**Searching crystals of space group R32 that contain oxygen for a target mean nearest-neighbour distance**

Which of 10 crystals of space group R32 that contain oxygen reaches a mean nearest-neighbour distance of 1.8983 Å, within 0.0090 Å? We answer this with MACE-MPA-0 in MACE 0.3.16, calculating one candidate at a time.

Each candidate comes with a known mean atomic mass, listed below.

```
candidate   mean atomic mass (u)
CdSnO3                        56
LaCo2BO6                      36
SrHfTi2O6                     46
Sc2NbPbO6                     49
Mg2CdCu3O6                    37
CaTiAl2O6                     24
SrSc2NbO6                     37
MgNbAl2O6                     27
SrAl2PbO6                     44
SrZr3O6                       46
```

This trend holds for crystals of space group R32 that contain oxygen in earlier results: as the mean atomic mass gets higher, the mean nearest-neighbour distance mostly gets larger. It guides which candidate comes next.

The search begins with Sc2NbPbO6, which gives 2.0216 Å. Since the value is too high, we move to a lower mean atomic mass and calculate Mg2CdCu3O6 (37 u), which yields 2.0391 Å. The rule of thumb fails for Mg2CdCu3O6, whose result moves away from the target. Other factors besides the mean atomic mass matter. Since the value is too high, we move to a lower mean atomic mass and calculate CaTiAl2O6 (24 u), which yields 1.8976 Å. The result falls within the tolerance of the target, so this crystal is the one sought, found after three runs.